The question is at which pressure the volume per atom of TiCrP (P-62m) reaches 12.021 Å³, within 0.040 Å³. Calculations with r2SCAN in GPAW 26.7.0 answer it. Runs are available only at 0, 5, 10, 15 and 20 GPa.

Starting at 0 GPa, the calculation gives 12.678 Å³.

So far the result is too high. Because pressure lowers the volume per atom, the search moved to 10 GPa. That run gave 12.154 Å³.

The step went the right way. It did not reach the target, so 15 GPa is next. It gives 11.929 Å³.

The settings 10 GPa and 15 GPa are neighbours. The target of 12.021 Å³ lies between their results. Neither result is within the tolerance. The closer one is 15 GPa, with 11.929 Å³. A straight line between the two results reaches the target at about 13.0 GPa.